### Finding the biaxial strain in the (001) plane that gives Si2GeN4 (Pm) a target minimum direct gap

We want the minimum direct gap of Si2GeN4 (Pm) to come to 3.24 eV, give or take 0.02 eV, and we look for the biaxial strain in the (001) plane that does this. Each run is a vdW-DF-cx calculation in SIESTA. The structures used here had already been relaxed with another method, PBE. Our choice is restricted to -2, -1, 0, +1 and +2 %, because these are the only settings at which a run can be done.

The starting run at 0 % comes out at 3.48 eV.

We are above the target and need a second point to find the direction. At -1 % the result is 3.56 eV.

A linear estimate from the last two runs puts the target near +3.0 %. We run at +2 %, the closest available setting, and get 3.24 eV.

This matches the target of 3.24 eV within the tolerance, so the search stops after three runs.